The aim is to find the thickness of a film with (10-10) faces that brings the band gap of InP (wurtzite) to 1.70 eV, to within 0.04 eV. Each run is a calculation with HSE06@PBE in GPAW. Structural relaxation was done beforehand with PBEsol, a different method from that of the calculations themselves. Calculations are available only at 3.6, 7.2, 10.8 and 14.4 Å.

The calculation at 14.4 Å, the first in the series, gives 1.60 eV. At the first setting, which lies at the edge of the range, the value was too low. The search continues on the only side left, with 7.2 Å, and the result is 1.83 eV. Since the target falls between the values at 7.2 Å and 14.4 Å, a run is made at 10.8 Å, which lies in between. It gives 1.69 eV. This meets the target of 1.70 eV within the tolerance, which ends the search.